This search looks for the biaxial strain in the (001) plane at which the band gap of SiGeO4 (Cmmm) comes to 2.88 eV, to within 0.03 eV. PBE+D3(BJ) calculations, run in VASP 6.6.1. The grid of settings is fixed at -2, -1, 0, +1 and +2 %, so every run has to use one of these.

First run at 0 % gives 2.74 eV. Too low, and the direction is not yet known. Second run at -2 %: 3.03 eV. The last two runs put the target at about -1.0 % on a straight line. The closest setting, -1 %, gives 2.88 eV. Close enough to the target of 2.88 eV. Search finished.